Selecting a candidate by effective electron mass from crystals of four elements

To find which of 12 crystals of four elements reaches an effective electron mass of 0.842 mₑ (within 0.030 mₑ), candidates were run one by one with PBEsol in Quantum ESPRESSO. The table below lists the band gap of each candidate, taken from earlier calculations.

```
candidate,band gap (eV)
Zn2Cd4Te5Se (Pmm2),0.62
NaAuRe2O8 (I-4),1.20
CaMgAsI (Pmm2),1.02
Ga3B3AsN5 (Cm),0.56
Mg3Zn2CdTe6 (Cm),1.32
MgZnSiS4 (Imma),0.38
ZnCd2Te2Se (P3m1),0.32
YZnGaO4 (R3m),2.33
Mg2Zn4Te3Se3 (P3m1),0.63
ZrHfGe2O8 (I-4),4.06
Zr2Si3GeN8 (R-3m),2.21
HfTiSi2O8 (Immm),1.42
```

As earlier results for crystals of four elements show, a larger band gap usually means a larger effective electron mass. Candidates are chosen with this in mind.

A first calculation for YZnGaO4 returns 0.343 mₑ. Since the result falls short, ZrHfGe2O8 is chosen for its larger band gap of 4.06 eV. Result: 0.858 mₑ. That matches the target of 0.842 mₑ, and the search ends after two runs.